Calculations in VASP with M11 give the minimum direct gap of one candidate at a time. The search covers 8 crystals of two elements. The target is 7.38 eV, within 0.30 eV. The geometry was not relaxed here. That step used r2SCAN+D3(BJ) beforehand. Known beforehand is the mean atomic mass of each candidate:

| candidate | structure | mean atomic mass (u) |
|---|---|---|
| SnF4 | C2/c | 38.9 |
| BeSe | NiAs type | 44.0 |
| BeSe | P-3m1 | 44.0 |
| GeF4 | C2/c | 29.7 |
| CF4 | C2/c | 17.6 |
| BeSe | zinc blende | 44.0 |
| BeSe | wurtzite | 44.0 |
| SiF4 | C2/c | 20.8 |

For crystals of two elements, earlier results help. When the mean atomic mass is higher, the minimum direct gap is mostly smaller. The choice follows this trend.

For SnF4, the first candidate, the calculation gives 11.35 eV. Above target, so the search turns to a higher mean atomic mass. BeSe (NiAs type) has 44.0 u and gives 7.53 eV. The result matches 7.38 eV within the tolerance. The search among the crystals stops here.